# Adjusting the biaxial strain in the (0001) plane to obtain a given volume per atom in AlGaIn4As6 (P3m1)

To find the biaxial strain in the (0001) plane for which the volume per atom of AlGaIn4As6 (P3m1) is 26.006 Å³ (within 0.040 Å³), I ran a series of LDA calculations in VASP 6.6.1. Only 0, +0.8, +1.6 and +2.4 % can be used as settings.

At +1.6 %, the first calculation yields 26.302 Å³. I found the value to be too high. As stretching a crystal usually gives it more volume, the next setting to try was 0 %, and it gave 25.737 Å³. A straight line through the last two runs reaches the target at about +0.76 %. The nearest available setting is +0.8 %, which gives 26.028 Å³. The value is within the tolerance, so the search was complete after three runs.